The aim is to find the share of Zn replaced by Hg at which the Young's modulus of ZnSe (wurtzite) reaches 53.2 GPa, within 2.0 GPa. This is determined by calculations with MACE-MPA-0 in MACE. Calculations are available only at the following settings: 0, 25, 50, 75 and 100 %.

A first calculation at 75 % gives 37.3 GPa.
The result falls short of the target. To establish the direction, a second run is made at 100 %. It gives 34.1 GPa.
Moving in the opposite direction, the next run at 50 % gives 44.8 GPa, as the previous step led away from the target.
From a straight line through the two latest runs, the target lies at about 11 %. The nearest setting available is 0 %. It gives 67.8 GPa.
Linear estimation from the last two runs places the target near 32 %. The closest available setting, 25 %, gives 53.1 GPa.
This lies within the tolerance of the target value, and the search ends here.